# GaPt3 (Cu3Au type): setting the mean nearest-neighbour distance by strain along [001] under uniaxial stress

For GaPt3 (Cu3Au type), the strain along [001] under uniaxial stress is varied until the mean nearest-neighbour distance reaches 2.757 Å, within 0.002 Å. Each value comes from PBE in SIESTA 5.4.2. The calculations can be run at 0, +1.5, +3 and +4.5 % and at no other settings.

The first run, at 0 %, gives 2.793 Å.
+1.5 % is tried next and gives 2.776 Å. It was the only direction left, because the first run used an extreme setting and its value was too high.
The last two runs, joined by a straight line, point to about +3.2 %. The closest setting we can use is +3 %, giving 2.761 Å.
Still short of the target, so we continue in the same direction to +4.5 % and get 2.749 Å.
Neither +3 % nor +4.5 % gives a result within the tolerance, although the target 2.757 Å lies between them and no setting lies in between. Of the two, +3 % is closer, with 2.761 Å. A linear estimate places the target at about +3.5 %.